Finding the biaxial strain in the (001) plane that gives Al2Cu (I4/mcm) a chosen Drude plasma energy

Our goal: tune the biaxial strain in the (001) plane until the Drude plasma energy of Al2Cu (I4/mcm) comes to 8.668 eV, to within 0.007 eV. Each run is a PBEsol calculation done in the unnamed plane-wave code. The list of possible settings is short: 0, +0.8, +1.6 and +2.4 %. Nothing outside that list can be run.

The first run is at +1.6 %, and it gives 8.592 eV. The value is below the target, and one point doesn't show us the direction. A second run at 0 % gives 8.686 eV. The runs at 0 % and +1.6 % bracket the target. At +0.8 %, between them, we get 8.667 eV. That is within the tolerance, and the search stops after three runs.